# Screening crystals of two elements for a target elastic constant C11

The aim is to find which of 15 crystals of two elements has an elastic constant C11 of 63.33 GPa, within 9.00 GPa. The elastic constant C11 is calculated with PBE+D3(BJ) in Quantum ESPRESSO, one candidate at a time.

The table below gives the formation energy of each candidate, taken from earlier calculations.

```
candidate          formation energy (eV/atom)
SnS2 (P6_3mc)                         −0.5304
HgS (P3_221)                          −0.2423
P2Se3 (R-3m)                           0.0203
ZnO (wurtzite)                        −1.4274
SnS2 (CdI2 type)                      −0.5316
ZnO (zinc blende)                     −1.4210
InSe (P-6m2)                          −0.4784
SnO2 (CdI2 type)                      −1.4864
InN (zinc blende)                      0.0305
Sb2Te3 (R-3m)                         −0.1235
InTe (P-6m2)                          −0.2654
SnSe2 (CdI2 type)                     −0.3662
Sb2Se3 (R-3m)                         −0.2666
LuS (rock salt)                       −2.0838
InSe (P6_3/mmc)                       −0.4764
```

Among crystals of two elements, a higher formation energy has mostly gone together with a lower elastic constant C11 in earlier results, and the search uses this as a guide.

We begin with HgS, for which the calculation gives 37.18 GPa. The result lies below the target, so the next choice is InSe (P6_3/mmc), with a lower formation energy of −0.4764 eV/atom. This gives 62.38 GPa. Its result matches the target of 63.33 GPa within the tolerance, so the search stops after two runs with this crystal.